The target was a volume per atom of 15.023 Å³ for FeC5O5 (C2/c), within 0.030 Å³, reached by varying the biaxial strain in the (001) plane. The calculations used r2SCAN+D3(BJ) in the unnamed code. Runs were possible only at -2, -1, 0, +1 and +2 %.

The first run, at +2 %, gave 15.360 Å³.

The value so far was too high. Since stretching a crystal usually gives it more volume, the next run used 0 %, which gave 15.039 Å³. The tolerance was met at this point, and the search for 15.023 Å³ was complete.